## Screening crystals that contain silicon by mean nearest-neighbour distance

Which of 11 crystals that contain silicon has a mean nearest-neighbour distance of 2.711 Å, within 0.030 Å? The mean nearest-neighbour distance is calculated with PBE in VASP, one candidate at a time. For every candidate, the mean atomic mass is already available:

```
candidate,mean atomic mass (u)
La2AlPtSi2 (Imm2),93
TaNb2Si6 (C222),59
Si3Ge (P-4m2),39
Si6Sn5C (Cm),65
HfCoNiSi2 (F222),70
Ti2Co2MoSi3 (Cmcm),49
Hf3SiO8 (R-3),58
HfSi2GeO8 (I-4m2),36
SiC (rock salt),20
TaW4Si9Ge (I4mm),83
SrZrNi4Si4 (P4mm),53
```

The choice is guided by earlier results for crystals that contain silicon, where a larger mean nearest-neighbour distance is mostly found together with a higher mean atomic mass.

As a first candidate, HfCoNiSi2 gives 2.369 Å. That is too low, so the next candidate should have a higher mean atomic mass: La2AlPtSi2, with 93 u. It gives 2.709 Å. This crystal matches the target of 2.711 Å within the tolerance, so it is the one we were looking for.